# How to screen crystals of three elements for a target band gap

Here we look for a crystal with a band gap of 6.15 eV, within 0.20 eV, among 10 crystals of three elements. One candidate at a time is calculated with LC-ωPBE using VASP. One detail to keep in mind is that the crystal structures were relaxed with r2SCAN before these calculations were made.

Before starting, here is the mean atomic mass of each candidate, which is already known.

\begin{tabular}{lr}
\hline
candidate & mean atomic mass (u) \\
\hline
LiNbO3 (R3c) & 29.57 \\
SiPbO3 (cubic perovskite) & 56.66 \\
Zn3HgTe4 (P-43m) & 113.39 \\
ZnHg3Te4 (P-43m) & 147.19 \\
LiGaC (half-Heusler) & 29.56 \\
ZnSiP2 (P-4m2) & 38.85 \\
Mg2TeS (R-3m) & 52.07 \\
Al2SbP (R3m) & 51.67 \\
Cd2TeS (R3m) & 96.12 \\
GaAlN2 (Pmn2\_1) & 31.18 \\
\hline
\end{tabular}

Earlier results for crystals of three elements show that those with a higher mean atomic mass mostly have a smaller band gap. We can use this to guide the choice.

To start, we calculate Al2SbP and obtain 5.42 eV. This is too low, so a crystal with a lower mean atomic mass is taken next: ZnSiP2, with 38.85 u. It gives 6.14 eV. This is the crystal we were looking for, so the search is finished.